### The band gap of films that contain mercury and a search for a chosen value

The question here was which of the 12 films that contain mercury reaches a band gap of 0.92 eV to within 0.05 eV. I used PBE in GPAW 26.7.0 and calculated the candidates one after the other.

The following table shows the mean nearest-neighbour distance of the candidates, as known from earlier calculations.

```
candidate          crystal structure                    film  mean nearest-neighbour distance (Å)
In2AgHg(11-20)                     –  7 Å, Ag at the surface                                 2.90
Zn3CdHg2Se6(010)                  Cm                  19.0 Å                                 2.52
CdHgS2(11-20)                   P3m1                   4.2 Å                                 2.48
SrHg(110)                          –  8 Å, Sr at the surface                                 3.43
Li6Ga2InHg(11-20)                  –  9 Å, Hg at the surface                                 2.73
In2TlHg(11-20)                     –  7 Å, Tl at the surface                                 3.06
HgCdSe2(11-20)                     –  9 Å, Se at the surface                                 2.63
HgSe(10-10)                   P3_221                  12.4 Å                                 2.50
ZnHgTeSe(11-20)                  R3m                   6.6 Å                                 2.57
NaHg(001)                          –  8 Å, Hg at the surface                                 3.14
ScCdHg2(0001)                      –  7 Å, Hg at the surface                                 3.11
Cu2HgI4(101)                   I-42m                  11.1 Å                                 2.61
```

For films that contain mercury, earlier results suggest that the band gap is mostly smaller when the mean nearest-neighbour distance is larger. I used this rule to pick candidates.

1. The search started with SrHg(110), whose band gap turned out to be 0.00 eV.
2. Since the result was below the target, I moved to a smaller mean nearest-neighbour distance and tried In2TlHg(11-20) (3.06 Å), which gave 0.00 eV.
3. To bring the result up, I went to HgCdSe2(11-20), which has a smaller mean nearest-neighbour distance (2.63 Å). Its result was 1.09 eV.
4. Using the last two results for a linear estimate, I expected the target at a mean nearest-neighbour distance of about 2.70 Å. Among the remaining crystals, Li6Ga2InHg(11-20) with 2.73 Å was the nearest, and its result was 0.00 eV.

In the end, the search gave no crystal in the range I needed. My results and the search rule placed the wanted mean nearest-neighbour distance between 2.63 Å and 2.73 Å, and none of the candidates still open to me has a value there. The nearest result I obtained belongs to HgCdSe2(11-20), with 1.09 eV.